### On the biaxial strain in the (001) plane at which MnIr (P4/mmm) attains a prescribed maximum atomic spin moment

At what biaxial strain in the (001) plane does the maximum atomic spin moment of MnIr (P4/mmm) come to 1.76 μB, within a tolerance of 0.01 μB? This is settled by calculations at the LDA (VWN) level in FLEUR. The geometries used here are those obtained from an earlier relaxation with PBEsol. Calculations are, however, available only at 0, +0.5, +1 and +1.5 %, so the answer must be drawn from these settings alone.

A first calculation at +1 % produces 1.88 μB. The value exceeds the target. Since one run alone does not reveal the direction of change, a further calculation is performed at +1.5 %, yielding 1.94 μB. A straight line through the last two runs reaches the target at about 0.00 %. The nearest available setting is 0 %, which gives 1.76 μB. With the target met to within the tolerance, nothing further is required.

The table that follows sets out all of these runs in the sequence in which they were performed.

```json
[
  {"strain (%)": 1, "max. spin moment of an atom (μB)": 1.88},
  {"strain (%)": 1.5, "max. spin moment of an atom (μB)": 1.94},
  {"strain (%)": 0, "max. spin moment of an atom (μB)": 1.76}
]
```